**Selecting among crystals that contain germanium by band gap**

The question is which of 9 crystals that contain germanium has a band gap of 4.306 eV, within 0.100 eV. The band gap is calculated with PBEsol0 in PySCF, for one candidate at a time. These calculations start from structures relaxed with PBE.

The following table gives the mean atomic mass of every candidate. This property is known in advance.

```
candidate,structure,mean atomic mass (u)
Si2Ge,P3m1,42.93
Ge2Sn2Te3S,Cm,99.69
Si5Ge3,P-43m,44.79
Ge4TeSe3,R3m,81.88
SiGe3,P3m1,61.49
Ge5C3,P-43m,49.90
SiGe,Pmma,50.36
GeSiO3,Amm2,29.74
TiGe,zinc blende,60.25
```

Earlier work on crystals that contain germanium gives a rule. A higher mean atomic mass mostly means a smaller band gap. The search follows this rule.

The first calculation is for SiGe3. Its band gap is 1.311 eV.

The result is too low. The next candidate is GeSiO3, with a lower mean atomic mass of 29.74 u. It gives 4.553 eV.

This is too high. So the next candidate should have a higher mean atomic mass. It is Si5Ge3, with a mean atomic mass of 44.79 u. It gives 1.629 eV.

Since this is too low, Si2Ge is chosen next. Its mean atomic mass, 42.93 u, is lower. It gives 1.675 eV.

The wanted mean atomic mass lies between 29.74 u and 42.93 u, judging by the results and the rule that guided the search. No untried candidate falls in this range. The search therefore ends here, after four runs. The closest value was 4.553 eV, for GeSiO3.